## Searching crystals that contain indium for a wanted volume per atom

Among 14 crystals that contain indium, which one has a volume per atom close to 14.21 Å³? We accept anything within 0.70 Å³. Each run is a MACE-MPA-0+D3(BJ) calculation in MACE 0.3.16.

For each candidate, the mean atomic mass is already known. Here it is:

| candidate | structure | mean atomic mass (u) |
|---|---|---|
| ScGaIn2P4 | P3m1 | 58.5 |
| In2AsP | R3m | 83.9 |
| AlGa2In9Se12 | P31m | 89.5 |
| GaIn3N4 | P6_3mc | 58.8 |
| In8Se5S3 | P3m1 | 88.1 |
| GaIn5As2P4 | Pm | 76.5 |
| In8Te3Se3S2 | P3m1 | 100.1 |
| Al2GaInO6 | Cm | 33.5 |
| InSb2Se4Br | C2/m | 94.3 |
| In8Se7S | P3m1 | 94.0 |
| GaInCu2S4 | I-4 | 55.0 |
| InBi2SbTe6 | Pm | 142.0 |
| InAuP2O6 | C2 | 47.0 |
| GaInSb2 | R3m | 107.0 |

Here is a rule of thumb for crystals that contain indium. When the mean atomic mass is higher, the volume per atom is mostly larger, too. Earlier results support this, and we use it to choose. We calculate AlGa2In9Se12 first and get 28.89 Å³. Too high. We move to Al2GaInO6, whose mean atomic mass is lower at 33.5 u. That gives 10.95 Å³. Draw a straight line through the last two results. It puts the target at a mean atomic mass of about 43.7 u. Of the crystals left, InAuP2O6 comes nearest, at 47.0 u. It gives 14.62 Å³. This is close enough to 14.21 Å³. So this crystal is the one we wanted.